Goal: a minimum direct gap of 1.015 eV for SiGe (zinc blende), within 0.030 eV, set by thickness of a hydrogen-capped film with (110) faces. All runs are PBE calculations in GPAW 26.7.0. Only the following settings are available for runs: 6, 7.9, 9.9 and 11.9 Å.

The first run, at 9.9 Å, gives 1.115 eV. This is too high, and one run does not show which direction lowers it. A second run at 6 Å gives 1.548 eV.

Reversing direction to 11.9 Å gives 1.023 eV. That meets the target within the tolerance. The search stops here after three runs.